Using r2SCAN in VASP 6.6.1, the substitution energy of 12 point defects in crystals that contain gallium is calculated one at a time until one comes to 1.5 eV, within 0.1 eV.

Here is the change in volume per atom of each candidate, as known from earlier calculations:

| candidate | crystal structure | defect | change in volume (%) |
|---|---|---|---|
| Ga4InN5 | I-4 | Se-doped, cell of 30 atoms | 5.994 |
| Ga2InP3 | P3m1 | Cd-doped, cell of 24 atoms | 1.696 |
| Sc5GaN6 | C2/m | Zr-doped, cell of 36 atoms | 0.282 |
| YGa3 | Cu3Au type | Ca-doped, cell of 32 atoms | 0.218 |
| Ti2GaAs3 | P-6m2 | Ge-doped, cell of 24 atoms | -5.493 |
| GaSb | zinc blende | Hg-doped, cell of 32 atoms | 0.862 |
| GaN | zinc blende | Mn-doped, cell of 32 atoms | 0.355 |
| Al3Ga4As7 | R3m | Sn-doped, cell of 42 atoms | 1.250 |
| Sc2Ga2InN5 | R3m | Sn-doped, cell of 40 atoms | 1.478 |
| Al2GaIn2Sb5 | Imm2 | Sn-doped, cell of 30 atoms | 1.092 |
| Al2Ga4As3P3 | P3m1 | Si-doped, cell of 36 atoms | 0.473 |
| Ga4GeO8 | C2/m | Al-doped, cell of 26 atoms | -1.499 |

Among point defects in crystals that contain gallium, a larger change in volume per atom has mostly gone with a higher substitution energy in earlier results. That helped decide which candidate to try. First came Hg-doped GaSb. Its substitution energy came out at 0.9 eV. That is too low, so the next candidate has a larger change in volume per atom: Cd-doped Ga2InP3, with 1.696 %. It gave 1.5 eV. Since that is close enough to 1.5 eV, this crystal is the one the search was meant to find, and the search ends after two runs.